Which biaxial strain in the (111) plane gives AlN (rock salt) a volume per atom of 8.15 Å³, within 0.03 Å³? Calculations with PBEsol in Quantum ESPRESSO 7.5 settle this. We pick the answer from -2, -1, 0, +1 and +2 %, because those are the only settings we can run.

We start at 0 % and get 8.30 Å³.

So far the result is too high. We know that stretching a crystal usually gives it more volume, so the next run uses −1 % and gives 8.15 Å³.

This lies within the tolerance, so the search stops here after two runs.